Locating a crystal with a set mean nearest-neighbour distance among crystals that contain ruthenium

Objective: a mean nearest-neighbour distance of 2.55 Å ± 0.01 Å among 13 crystals that contain ruthenium. Method: revTPSS in VASP, one candidate per run. The mean atomic mass is already known for all candidates and is listed as follows.

| candidate | structure | mean atomic mass (u) |
|---|---|---|
| GaRu3 | Cu3Au type | 93.23 |
| Al4CoNiRu2 | R-3m | 53.46 |
| NiRu | P4/nmm | 79.88 |
| PdRu | P4/nmm | 103.75 |
| Al4NiPtRu2 | R-3m | 70.48 |
| Ta3Al3Ru2 | Pmm2 | 103.24 |
| LaRu3Si2 | P6/mmm | 83.05 |
| GaRu | CsCl type | 85.40 |
| Al2CuRu | P4mm | 54.64 |
| RuW3 | P2/m | 163.15 |
| Al2Ru | Fddd | 51.68 |
| TaRu | P4/mmm | 141.01 |
| ZrRuSi | P-62m | 73.46 |

Among crystals that contain ruthenium, a higher mean atomic mass has mostly gone with a larger mean nearest-neighbour distance in earlier results, and the search uses this to choose the next candidate.

1. The search begins with Ta3Al3Ru2, for which the result is 2.65 Å.
2. Since the result is above target, Al2CuRu is chosen for its lower mean atomic mass of 54.64 u. It gives 2.55 Å.

This crystal meets the target, and no further candidates need to be checked.